Biaxial strain in the (10-10) plane required for a target volume per atom in ZnTe (wurtzite)

This memo describes a search for the biaxial strain in the (10-10) plane at which ZnTe (wurtzite) has a volume per atom of 27.83 Å³, within 0.06 Å³. Each run is a calculation with r2SCAN in VASP. The available settings are limited to -2.4, -1.6, -0.8 and 0 %, and no runs are possible between or beyond them.

We start at 0 %, which gives 28.58 Å³. So far the result is too high. It is known that stretching a crystal usually gives it more volume, and this points to −0.8 % as the next setting. That run gives 28.28 Å³.

That step was in the right direction but too short. We go further, to −1.6 %, which gives 28.00 Å³. The straight line through the last two points crosses the target at about −2.09 %. Running at −2.4 %, the closest available setting, gives 27.72 Å³. The target of 27.83 Å³ falls between the results of neighbouring settings −2.4 % and −1.6 %. Neither of these is within the tolerance, and there is no setting in between, so the search stops here. The closer of the two is −2.4 %, with 27.72 Å³. On a straight line between the two results, 27.83 Å³ would be reached at about −2.09 %.